Finding the pressure that gives Mg2Ge (antifluorite) a chosen volume per atom

This search looks for the pressure at which the volume per atom of Mg2Ge (antifluorite) equals 20.532 Å³, to within 0.050 Å³. All runs are done with r2SCAN in GPAW. The available settings are 0, 1, 2 and 3 GPa, and no others can be run.

Starting at 0 GPa, the calculation gives 21.577 Å³.

The current result is too high, and pressure lowers the volume per atom. The search therefore continues with 1 GPa, which gives 21.209 Å³.

By a linear estimate from the last two runs, the target lies at about 2.8 GPa. The next run uses the nearest setting, 3 GPa, and gives 20.558 Å³.

That meets the target within the tolerance, so the search finishes with three runs.